Here we look for a crystal among 11 crystals that contain aluminium with a density of 7.1 g/cm³, within 0.2 g/cm³, calculating the density with PET-OMat-S in UPET candidate by candidate.

For every candidate, the mean atomic mass is known in advance. Here it is:

| candidate | mean atomic mass (u) |
|---|---|
| Al4Ni11Cu (Pm-3m) | 51 |
| AlBN2 (R3m) | 16 |
| AlInAu2Sb4 (P222) | 128 |
| Mg14AlGa (Amm2) | 27 |
| AlMo4Se8 (F-43m) | 80 |
| Ce2AlCo2As (P4mm) | 83 |
| Y5AlN6 (P-6m2) | 46 |
| Al3Ga2SbAs4 (R3m) | 64 |
| Al3Ga2InP6 (P3m1) | 43 |
| Al2GaSb3 (P3m1) | 81 |
| Al2GaInN4 (P1) | 37 |

The choice here is guided by earlier results for crystals that contain aluminium, where a higher mean atomic mass has mostly come with a higher density.

1. A first calculation for Al3Ga2SbAs4 yields a density of 4.3 g/cm³.
2. The value falls short, so the search turns to AlInAu2Sb4, whose mean atomic mass is higher at 128 u. Its result is 8.6 g/cm³.
3. Too high. Moving to a lower mean atomic mass, the next choice is Ce2AlCo2As (83 u), which yields 7.0 g/cm³.

That is close enough to 7.1 g/cm³, which makes this the crystal the search was after.